## Looking through crystals of three elements to match a required band gap

This search looked for a crystal among 14 crystals of three elements with a band gap of 3.4 eV, within 0.2 eV. The band gap was computed one candidate at a time, with HSE06 in VASP. All crystals had first been relaxed with r2SCAN, and these structures were then used for the calculations. Before the search began, the mean atomic mass of each candidate was known. It is given below.

\begin{tabular}{lr}
\hline
candidate & mean atomic mass (u) \\
\hline
Cs2PdI6 (I4/mmm) & 126.0 \\
Ti3Zn2O8 (R-3m) & 31.0 \\
AlB5N6 (R3) & 13.8 \\
Al4Sb3N (P-43m) & 60.9 \\
SrTiO3 (I4/mcm) & 36.7 \\
Sc3AlN4 (Pm-3m) & 27.2 \\
Ni3PdB2 (Pm) & 50.7 \\
GaAlN2 (I-42d) & 31.2 \\
AlGa4P5 (R3m) & 46.1 \\
Mg2Zn5O7 (R3m) & 34.8 \\
HfSnO4 (P4/nbm) & 60.2 \\
FeHO2 (Pmn2\_1) & 22.2 \\
Ag3PSe4 (Pmn2\_1) & 83.8 \\
NbCuS3 (C2/m) & 50.5 \\
\hline
\end{tabular}

Since earlier results for crystals of three elements mostly paired a higher mean atomic mass with a smaller band gap, this was used to decide which candidate to try.

I started with Ag3PSe4, which gave 1.5 eV. To bring the value up, a candidate with a lower mean atomic mass was needed. The choice was Ni3PdB2, at 50.7 u, and its result was 0.0 eV. Contrary to the rule of thumb, the result for Ni3PdB2 was further from the target. So the mean atomic mass was not all that counted, and I carried on with the search. Because the result was too low, the search turned to a lower mean atomic mass. AlB5N6, with a mean atomic mass of 13.8 u, gave 6.6 eV. A linear estimate based on the last two results gave a mean atomic mass of about 31.7 u. The closest remaining candidate, GaAlN2 at 31.2 u, gave 4.2 eV. A linear estimate from the last two results placed the target at a mean atomic mass of about 37.0 u. The nearest candidate left was SrTiO3 (36.7 u), which gave 3.4 eV. This matched the target of 3.4 eV, and the search was stopped.